### The pressure at which MgZnO2 (P-4m2) reaches a given static permittivity

To find the pressure at which MgZnO2 (P-4m2) has a static permittivity of 7.36 (within 0.07), calculations were run with PBEsol using Quantum ESPRESSO 7.5. The data set contains runs for 0, 4, 8 and 12 GPa, and for no other settings.

Starting at 0 GPa, the calculation gives 7.51. The first run used a setting at one end of the available range, and its value came out too high. Only settings on one side of it remain, so the next run uses 8 GPa. It gives 6.86. Since the results at 0 GPa and 8 GPa lie on either side of the target, a run is made at 4 GPa in between. The result is 7.16. The results for 0 GPa and 4 GPa bracket the target of 7.36. These are neighbouring settings, and neither gives a result inside the tolerance. The best available is 0 GPa, which gives 7.51. Drawing a straight line between the two results, the target would be reached at about 1.7 GPa.